Which of the 12 crystals of space group P3m1 has a Young's modulus of 285 GPa, to within 5 GPa? Calculations with r2SCAN+rVV10 in the unnamed plane-wave code answer this, taking one candidate at a time. The table lists the mean nearest-neighbour distance of each candidate as obtained in earlier calculations.

| candidate | mean nearest-neighbour distance (Å) |
|---|---|
| Bi5AsTe3Se3 | 2.9786 |
| PbBr2 | 3.0414 |
| Zr2SeS3 | 2.5861 |
| PbI2 | 3.2358 |
| GaAlP2 | 2.3592 |
| CdI2 | 2.9950 |
| GeSn2Se2S | 2.7476 |
| Al4TeSe2S | 2.4710 |
| YScInN3 | 2.3134 |
| Al4Se3S | 2.4131 |
| PbCl2 | 2.9100 |
| Ga3InTeSe3 | 2.5267 |

Rule from earlier results, limited to crystals of space group P3m1: a larger mean nearest-neighbour distance mostly goes with a lower Young's modulus. This rule guides the choice.

Starting with Ga3InTeSe3, the calculated Young's modulus is 44 GPa. Since the value lies below the target, YScInN3 is chosen for its smaller mean nearest-neighbour distance of 2.3134 Å. It yields 283 GPa. This is the crystal sought. The search is complete after two runs.